We seek the biaxial strain in the (0001) plane at which the density of Si3Ge4Sn2C (R3m) reaches 4.82 g/cm³ within 0.02 g/cm³, using calculations with PBEsol in VASP. Computations were restricted to -1.5, 0, +1.5 and +3 %.

The calculation at 0 % comes first and gives 4.78 g/cm³.
The value so far is too low. Since stretching a crystal usually lowers its density, the next setting is -1.5 %, which gives 4.88 g/cm³.
The target of 4.82 g/cm³ falls between the results for -1.5 % and 0 %, two adjacent settings, and no available setting reaches it within tolerance. The closest run is 0 %, giving 4.78 g/cm³. Straight-line interpolation puts the target at roughly -0.6 %.